### Matching a wanted bulk modulus within crystals that contain indium

Among 11 crystals that contain indium, I looked for one with a bulk modulus of 113.4 GPa, within 3.0 GPa. I calculated the bulk modulus with MACE-MPA-0 in MACE, one candidate at a time.

Here are the candidates with their mean nearest-neighbour distance, as found in earlier calculations:

```
candidate              mean nearest-neighbour distance (Å)
RbInS2 (I4/mcm)                                      2.757
In3Te4 (Fd-3m)                                       2.925
La2ScInO6 (R3)                                       2.176
Y3In2N5 (R-3m)                                       2.408
GaIn3Sb4 (R3m)                                       2.796
GaIn2As2P (Cm)                                       2.515
LiInSi (half-Heusler)                                2.708
Al2GaInSbAs3 (Cm)                                    2.521
In4SbAs2P (Pmm2)                                     2.653
Al2In5Sb7 (R3m)                                      2.780
ZnIn2GeO6 (P-6m2)                                    1.985
```

In my earlier results for crystals that contain indium, those with a larger mean nearest-neighbour distance mostly have a lower bulk modulus. I used this to guide the choice, but only within crystals that contain indium. For the first candidate, In4SbAs2P, I obtained 51.3 GPa. To bring the value up, I turned to a crystal with a smaller mean nearest-neighbour distance. That was ZnIn2GeO6, at 1.985 Å, which gave 113.3 GPa. This crystal is the one I was looking for, so the search ends here.